For BiSb3Te4Se2 (R3m), a volume per atom of 29.76 Å³ is wanted, within 0.07 Å³. The biaxial strain in the (0001) plane that gives it is found from PBE+D3(BJ) calculations in VASP. Runs are possible only at -4.5, -3, -1.5 and 0 %.

The first run is made at -3 %. It gives 29.32 Å³.

The present value is too low. The side to search is set by a known relation: stretching a crystal usually gives it more volume. Accordingly -1.5 % is used. It yields 29.76 Å³.

With this, the tolerance is met after two runs. No further runs are made.